### How a crystal with a target electronic permittivity is picked out from crystals that contain lead

Among 13 crystals that contain lead, the one with an electronic permittivity of 7.4 is to be found, to within 0.1. The candidates are calculated one at a time in VASP with PBEsol.

From earlier calculations, the minimum direct gap is already available for every candidate. These values are shown below.

```
candidate         structure  minimum direct gap (eV)
LaAlPbO4               I4mm                      2.3
TiPbSO2                P4mm                      1.4
SnPbO3     cubic perovskite                      2.5
TiSnPb2O6              I4mm                      2.6
CaMoPb2O6             Fm-3m                      1.8
WPbO4                I4_1/a                      3.2
YNbPb2O6              Fm-3m                      2.2
Li8PbO6                 R-3                      2.7
SiPb6O8               F-43m                      2.3
BaPbF6                 R-3m                      3.0
BaW2PbO8                I-4                      3.8
PbSO3                P2_1/m                      3.3
PbTiO3                 P4mm                      2.2
```

From earlier results it is known that, for crystals that contain lead, the electronic permittivity is mostly lower when the minimum direct gap is larger. This rule, which is limited to crystals that contain lead, is followed here. The search is started with TiPbSO2. Its electronic permittivity comes out as 9.0. The value is too high. The next candidate is therefore CaMoPb2O6, whose minimum direct gap of 1.8 eV is larger, and 7.4 is found for it. Since the result is close enough to the target, 7.4, this crystal is taken as the answer.